At which biaxial strain in the (001) plane does the volume per atom of Li2In3Sn2Pb (Pmmm) come to 24.52 Å³, to within 0.03 Å³? Calculations with PET-MAD-S 1.6 in UPET 0.3.1 are used to answer this. Calculations are available only at the following settings: -0.75, 0, +0.75 and +1.5 %.

Starting at +1.5 %, the value obtained is 24.59 Å³. So far the result is too high. It is known that stretching a crystal usually gives it more volume. The search therefore moves to 0 %, which yields 24.25 Å³.

Between 0 % and +1.5 % the value passes through the target, so a run at +0.75 % is made in that interval. It returns 24.42 Å³. No available setting meets the tolerance. The target of 24.52 Å³ lies between the results for the neighbouring settings +0.75 % and +1.5 %, but neither is close enough. The closer of the two is +1.5 %, with 24.59 Å³. Linear interpolation between the two results reaches the target at about +1.19 %.